Screening crystals of space group P4/nmm for a target longitudinal speed of sound

Target: a longitudinal speed of sound of 8.86 km/s, within 0.10 km/s, among 9 crystals of space group P4/nmm. Each candidate is calculated in turn using PBEsol in the unnamed code.

The mean atomic mass of each candidate is already known and is listed below.

```
candidate  mean atomic mass (u)
TaSiP                      80.0
ZrNbC2                     52.0
YTiGa                      68.8
TiCuMo                     69.1
TiWN                       81.9
TiNbN2                     42.2
YMnAl                      56.9
ZrPtGe2                   107.9
MnZnGe                     64.3
```

For crystals of space group P4/nmm, earlier data link a higher mean atomic mass to a lower longitudinal speed of sound in most cases, and this steers the selection.

Starting with ZrPtGe2, the calculated longitudinal speed of sound is 4.85 km/s. As the value is below the target, YMnAl is chosen next for its lower mean atomic mass of 56.9 u. It yields 5.05 km/s. The last result is too low, so a crystal with a lower mean atomic mass comes next: TiNbN2, at 42.2 u. It gives 8.86 km/s. Close enough to 8.86 km/s, so this crystal is the one looked for.